**A hunt through films with (100) faces that contain fluorine for a given band gap**

The search covers 13 films with (100) faces that contain fluorine. The goal is a band gap of 4.17 eV, within 0.20 eV. One by one, candidates get a PBEsol calculation in GPAW.

The mean nearest-neighbour distance of every candidate is already known from earlier calculations. Here they are.

```
candidate          crystal structure                    film  mean nearest-neighbour distance (Å)
BaZnAsF(100)                  P4/nmm                   4.2 Å                               2.4937
Sr2Zn2SbAsF2(100)                  –  8 Å, Sb at the surface                               2.4480
SrAgSF(100)                   P4/nmm                   8.1 Å                               2.4328
PbClF(100)                    P4/nmm                  10.2 Å                               2.5821
PtF4(100)                       Fdd2                   7.0 Å                               1.8768
Cd3Br4F2(100)                 I4/mmm                  15.8 Å                               2.4124
BaIF(100)                     P4/nmm                   4.6 Å                               2.8470
BaSrF4(100)                   P4/nmm                   8.4 Å                               2.4849
BaCdPF(100)                   P4/nmm                   4.3 Å                               2.5294
AlFeF5(100)                     Immm                   3.6 Å                               1.7967
SrBrF(100)                    P4/nmm                   6.3 Å                               2.6573
SrCdSbF(100)                  P4/nmm                   8.9 Å                               2.5932
BaClF(100)                    P4/nmm                   8.7 Å                               2.7299
```

The choice follows a trend seen in earlier results for films with (100) faces that contain fluorine. In these crystals, the band gap mostly rises with the mean nearest-neighbour distance. A larger mean nearest-neighbour distance usually means a larger band gap.

For Sr2Zn2SbAsF2(100), the first candidate, the band gap is 0.54 eV.

The result is below the target. We turn to a crystal with a larger mean nearest-neighbour distance: BaIF(100), at 2.8470 Å. Its result is 4.13 eV.

So the search has found its crystal. It took two runs.